Sought is the biaxial strain in the (0001) plane at which YGe2SbTe5 (P3m1) has an in-plane stress of -0.56 GPa, within 0.10 GPa. Calculations with rev-vdW-DF2 in VASP 6.6.1 are used. The settings available for runs are limited to -1.5, -0.75, +0.75 and +1.5 %.

Starting at +1.5 %, the result is 1.09 GPa.
It is known that more stretching needs more tensile stress. With the current value too high, -0.75 % was therefore chosen next, and -0.59 GPa was obtained.
This result lies within the tolerance of the target value, so no further runs were made.
Interpolating between the runs, a value of exactly -0.56 GPa is expected at about -0.710 %.